Here we search for the biaxial strain in the (11-20) plane that gives WO3 (P6/mmm) a mean nearest-neighbour distance of 1.9126 Å, within 0.0010 Å. Each run is a calculation with PBEsol in VASP 6.6.1. For this question, the runs are limited to -1, 0, +1 and +2 %. Other settings cannot be computed here.

For a start, we try 0 %, which gives 1.9055 Å. The current result is too low. We can use what we know, namely that stretching a crystal usually moves its atoms apart, to pick +2 % as the next setting. It gives 1.9203 Å. If we draw a straight line through the last two results, it hits the target at about +1.0 %. We run the nearest available setting, +1 %, and get 1.9131 Å. Good, that lies within the tolerance of the target value. The search ends here.